### Identifying a crystal with a required effective hole mass among crystals of space group R3m

Which of 9 crystals of space group R3m has an effective hole mass of 0.204 mₑ within 0.020 mₑ? To answer this, candidates were calculated one after another using PBEsol as implemented in CP2K. Structural relaxation had been carried out with PBE before the present calculations.

For reference, the values of minimum direct gap obtained in earlier calculations are summarised below for all candidates.

```
candidate  minimum direct gap (eV)
Si7GeC8                        2.7
Al6GaAs7                       1.1
AlIn4P5                        0.7
Zn4CdSeS4                      0.5
YSc2GaN4                       1.4
YSc2In2N5                      1.1
Al6GaSb7                       0.5
Al6GaP7                        2.0
YSc2InN4                       1.5
```

The choice of the next candidate draws on earlier results for crystals of space group R3m, in which a larger minimum direct gap was mostly accompanied by a larger effective hole mass.

Starting with Si7GeC8, the calculated effective hole mass is 0.650 mₑ.

The value lies above the target. The next candidate, Al6GaAs7, has a smaller minimum direct gap of 1.1 eV and yields 0.199 mₑ.

This is the crystal sought, identified after two runs.